Calculations with PBEsol in VASP are used to find the pressure at which the lattice parameter a of TiSnPb2O6 (P4/mmm) equals 3.981 Å within 0.002 Å. Runs are restricted to 0, 2, 4 and 6 GPa, and the search is confined to these settings.

Starting at 0 GPa, the result is 4.010 Å. It is known that pressure usually shortens the lattice parameters. Because the current value is too high, the next run used 2 GPa and obtained 3.995 Å. Drawing a straight line through the last two results puts the target near 3.9 GPa. The run at 4 GPa, the nearest setting, gives 3.981 Å. This is within the tolerance. The search is complete after three runs.